The question is which of 11 films with (010) faces has a minimum direct gap of 2.04 eV, within 0.10 eV. I calculate the minimum direct gap with PBEsol in the unnamed plane-wave code, one candidate at a time.

Earlier calculations give the mean nearest-neighbour distance for each candidate, as follows.

```
candidate        crystal structure    film  mean nearest-neighbour distance (Å)
CaAgSb(010)                   Pnma   9.1 Å                                2.840
Mg5Se2S3(010)                   Cm   4.1 Å                                2.388
HfTiSe4(010)                    Pc  12.9 Å                                2.558
Pb7Se2S5(010)                 C2/m   8.5 Å                                2.739
SrCa4O5(010)                  C2/m   5.1 Å                                2.277
BaMgF4(010)                 Cmc2_1   7.3 Å                                2.072
Ba2LaTaO6(010)                C2/m  12.1 Å                                2.145
ZrInAgTe3(010)              P2_1/m   8.2 Å                                2.799
Al2GaIn3N6(010)                 Cm  10.0 Å                                1.926
Na2Ag3Cl5(010)                C2/m   5.9 Å                                2.568
AlAuAsBr(010)                   Cc  18.2 Å                                2.434
```

Earlier results for films with (010) faces show that those with a larger mean nearest-neighbour distance mostly have a smaller minimum direct gap. This relation guides the choice among the candidates.

The first calculation, for Ba2LaTaO6(010), gives a minimum direct gap of 2.57 eV. Since the result is above the target, I picked a crystal with a larger mean nearest-neighbour distance: Mg5Se2S3(010), at 2.388 Å. It gives 3.33 eV. The rule of thumb fails for Mg5Se2S3(010), whose result is further from the target. I note that mean nearest-neighbour distance is not decisive and go on. Since the result is above the target, I picked a crystal with a larger mean nearest-neighbour distance: Na2Ag3Cl5(010), at 2.568 Å. It gives 2.01 eV. That matches the target of 2.04 eV, and the search ends after three runs.